The aim is to find the biaxial strain in the (001) plane at which SiGe (zinc blende) has a volume per atom of 20.844 Å³, to within 0.030 Å³. The runs use WC in Quantum ESPRESSO. Calculations can be done at -2.25, -1.5, -0.75 and 0 % and at no other setting.

A first run at -2.25 % comes out at 20.628 Å³. So far the result is too low. We know that stretching a crystal usually gives it more volume. That points to -1.5 %, which gives 20.830 Å³. Good enough. The search is finished.